Which biaxial strain in the (010) plane puts the volume per atom of PtRuRe2Si2 (Pmn2_1) where we want it

At what biaxial strain in the (010) plane does PtRuRe2Si2 (Pmn2_1) reach a volume per atom of 13.859 Å³, to within 0.005 Å³? Calculations with MACE-MPA-0 in MACE can settle this. Only the following settings are available for the runs: -0.8, 0, +0.8 and +1.6 %.

The first run, at 0 %, gives 13.800 Å³. At this point the result is too low. The physics helps here: stretching a crystal usually gives it more volume. So +0.8 % is the sensible next step, and it returns 13.831 Å³. Fitting a straight line to the last two runs suggests +1.52 %. The closest setting on offer is +1.6 %, and the result is 13.861 Å³. The result is within the tolerance around the target, which ends the search after three runs.